We sought the pressure at which the volume per atom of SnO2 (rutile) reaches 11.6 Å³ within 0.1 Å³, using PBEsol calculations in Quantum ESPRESSO 7.5. Calculations are available only at the following settings: 0, 4, 8 and 12 GPa.

The first run, at 0 GPa, gives 12.2 Å³. It is known that pressure lowers the volume per atom. As the value so far was too high, the search moved to 4 GPa, where the result was 12.0 Å³.

Drawing a straight line through the two most recent runs gives an estimate of about 12.0 GPa. The nearest setting available is 12 GPa, which yields 11.6 Å³. The result is within the tolerance, so no further runs were required.